Finding the strain along [010] under uniaxial stress that gives GeSnO4 (Cmmm) the wanted band gap

At which strain along [010] under uniaxial stress does the band gap of GeSnO4 (Cmmm) reach 0.912 eV, within 0.010 eV? We answer this with LDA calculations in Quantum ESPRESSO. We take the structures from an earlier relaxation with PBEsol. We can run the calculations only at -3, -1.5, 0, +1.5 and +3 %.

We begin with +1.5 %, which gives 0.843 eV. The value is too low. With only one run we cannot tell the direction, so a second run at +3 % follows and gives 0.778 eV. A straight line through the last two points meets the target at roughly −0.1 %. At 0 %, the nearest setting, we get 0.914 eV. That is close enough to the target of 0.912 eV, and the search ends.